Screening crystals that contain tungsten by their formation energy

The task is to find, among 11 crystals that contain tungsten, a crystal with a formation energy of 0.61 eV/atom, give or take 0.06 eV/atom. Calculations with r2SCAN, carried out in VASP 6.6.1, are made for one candidate after another. Earlier calculations give the volume per atom of each candidate, and these values are listed in the table below.

| candidate | volume per atom (Å³) |
|---|---|
| WMo2 (CdI2 type) | 15.7 |
| Al3WMo2O12 (C2/m) | 10.0 |
| W2Si3Ge (Amm2) | 13.8 |
| NbWGe4 (C2/m) | 15.6 |
| HfW2MoN4 (P-3m1) | 10.4 |
| WSi2 (fluorite) | 16.7 |
| WMo2N3 (Cmc2_1) | 10.0 |
| W2N (R-3m) | 12.1 |
| AlOs2W (Heusler) | 14.3 |
| NbWMoSi6 (Imm2) | 13.8 |
| Ag2WO4 (spinel) | 14.6 |

For crystals that contain tungsten, earlier results suggest that the volume per atom and the formation energy tend to rise together: a larger volume per atom mostly comes with a higher formation energy. This guides the choice of candidates. For the first candidate, NbWGe4, the formation energy is found to be -0.08 eV/atom. Since the value lies below the target, we turn to a crystal with a larger volume per atom, namely WSi2 with 16.7 Å³, and obtain 0.60 eV/atom. This crystal is therefore the one the search was looking for.